The aim of this experiment is to find the biaxial strain in the (100) plane at which Co4Pd (I4/mmm) has a volume per atom of 11.576 Å³, with a tolerance of 0.020 Å³. The runs use PET-OMat-S in UPET. Calculations are available only at the following settings: -1.5, -0.75, 0, +0.75 and +1.5 %.

Run 1 is made at 0 %. It gives 11.829 Å³. The value so far is too high. Since stretching a crystal usually gives it more volume, the next run moves to −0.75 %, which gives 11.710 Å³. Assuming a straight-line dependence through the last two runs, the target would be met at about −1.59 %. At −1.5 %, the nearest available setting, the result is 11.586 Å³. The result lies close enough to the target of 11.576 Å³, and the search stops after three runs.